Target: a change in volume per atom of −1.35 % for VNi3 (I4/mmm), within 0.09 %. The pressure is varied, and each run is calculated with MACE-MPA-0 in MACE 0.3.16. Runs can be made at 1.5, 3, 4.5 and 6 GPa and at no other settings.

The first run, at 6 GPa, gives −2.57 %. With the value of the first run too low at the extreme setting, the search can proceed in one direction only. It continues with 4.5 GPa, giving −1.97 %. By linear estimate from the last two runs, the target lies at about 3.0 GPa. The run at 3 GPa, the nearest setting available, gives −1.34 %. The result meets the target of −1.35 % within tolerance, so the search stops here, after three runs.